At which biaxial strain in the (100) plane does the effective electron mass of Si3GeSeN4O (P1) reach 0.671 mₑ, to within 0.002 mₑ? Calculations with revTPSS in VASP 6.6.1 can answer that. The atoms sit where a prior relaxation with r2SCAN placed them. The calculations can only be run at a fixed set of settings: -1.5, -0.75, +0.75 and +1.5 %.

The search opens at +0.75 %, with a result of 0.431 mₑ. Since the result falls short and one run cannot tell the direction, another run at -1.5 % is made. The result is 0.675 mₑ.

The target lies between the results at -1.5 % and +0.75 %, so the next run is at -0.75 %, between the two. It gives 0.670 mₑ. This lands close enough to the target of 0.671 mₑ, and the search stops there.